## Finding the biaxial strain in the (111) plane at which AlRu (CsCl type) reaches a chosen in-plane stress

Using Quantum ESPRESSO 7.5 and PBEsol, we search for the biaxial strain in the (111) plane at which AlRu (CsCl type) reaches an in-plane stress of -3.44 GPa within 0.70 GPa. Calculations are available only at the following settings: -1.5, -0.75, +0.75 and +1.5 %.

The first run, at -1.5 %, gives -7.06 GPa.

Physics tells us that more stretching needs more tensile stress. With the current value too low, the search moves to -0.75 %, which gives -3.45 GPa.

That value lies close enough to the target of -3.44 GPa, and the search stops after two runs.